## The volume per atom of BaTi2PbO6 (I4mm) as a function of biaxial strain in the (110) plane: work so far

At which biaxial strain in the (110) plane does BaTi2PbO6 (I4mm) reach a volume per atom of 14.38 Å³, within 0.03 Å³? We settle this with PBE calculations done in VASP. Only the settings -1, 0, +1 and +2 % are available for runs.

At 0 %, the starting point, the result is 14.06 Å³. Our current value was too low. Physics helps here: stretching a crystal usually gives it more volume. That fixes the side of the next setting, +2 %, and the run there gave 14.39 Å³.

This lies close enough to the target value of 14.38 Å³, so no further runs are needed. If we interpolate between the runs, the setting for exactly 14.38 Å³ comes out near +1.94 %.